Among 10 crystals of space group P3m1 that contain oxygen, which one reaches an elastic constant C11 of 113.97 GPa, within 5.00 GPa? We calculate the elastic constant C11 with MACE-MPA-0 in MACE 0.3.16, candidate by candidate. The formation energy of every candidate is known from earlier calculations. Here they are.

```
candidate    formation energy (eV/atom)
CuGeO2                           -0.814
ScInO3                           -2.588
Mg3Zn3Cd2O8                      -1.883
MgZnO2                           -2.169
MgCdO2                           -1.914
MgHgO2                           -1.493
CaZn5O6                          -1.752
Hf2SnPb3O9                       -2.341
LuBiO3                           -2.513
LiYTeO                           -1.930
```

The trend holds within crystals of space group P3m1 that contain oxygen. Earlier results link a higher formation energy to a lower elastic constant C11 in most cases. So the formation energy guides the choice.

We start with ScInO3. The result is 244.82 GPa. Too high. The next choice is MgHgO2, whose formation energy is higher, at -1.493 eV/atom. Its result is 109.45 GPa. That crystal meets the target of 113.97 GPa. The search ends after two runs.